At which biaxial strain in the (001) plane does the mean nearest-neighbour distance of NiSi2 (fluorite) come to 2.338 Å, within a tolerance of 0.001 Å? Calculations with r2SCAN, carried out in VASP, are used to answer this. Runs were possible at -0.75, 0, +0.75 and +1.5 % only, and the discussion below is confined to these settings.

The first calculation, at +0.75 %, gives 2.334 Å. At +1.5 %, the calculation gives 2.338 Å. This setting was selected because the preceding value was too low and because stretching a crystal usually moves its atoms apart. This is sufficiently close to the target value of 2.338 Å, and the search ends here.